Using LDA in SIESTA, we search for the biaxial strain in the (0001) plane that gives In3BiO6 (R3) a mean nearest-neighbour distance of 2.1486 Å, within 0.0020 Å. The choice is limited to -1, 0, +1 and +2 %, because runs were possible only at these settings.

Starting at 0 % gives a value of 2.1541 Å. Up to this point the value was too high. It is known that stretching a crystal usually moves its atoms apart, so the search moved to -1 % and obtained 2.1445 Å. No available setting meets the target. The results for -1 % and 0 % enclose 2.1486 Å, yet both lie outside the tolerance. Of these, -1 % comes closest with 2.1445 Å. Interpolating in a straight line gives about -0.6 % for the setting that would match.